Finding the share of Ca replaced by Cd that gives CaF2 (fluorite) a wanted mean nearest-neighbour distance

For CaF2 (fluorite) I look for the share of Ca replaced by Cd that brings the mean nearest-neighbour distance to 2.348 Å within 0.001 Å. The runs are r2SCAN calculations done in the unnamed code. Calculations can be done at 0, 25, 50, 75 and 100 % and at no other settings.

I start at 75 % and obtain 2.338 Å.

That is too low, and one run does not show which way to go, so I make a second run at 25 %. It gives 2.348 Å.

This meets the target of 2.348 Å within the tolerance, so no further run is needed.